The question addressed here is at which thickness of a film with (100) faces the maximum atomic spin moment of FeCoB2 (Pmn2_1) reaches 1.97 μB, within 0.01 μB. It is answered by PBE calculations in Quantum ESPRESSO. Calculations can be carried out only at 4.5, 6, 7.5 and 9 Å.

Starting at 6 Å, the calculation returns 1.90 μB.

The value falls short of the target. Since one run does not indicate the direction of change, a second calculation is made at 7.5 Å. It gives 1.97 μB.

With this result inside the tolerance, the search ends.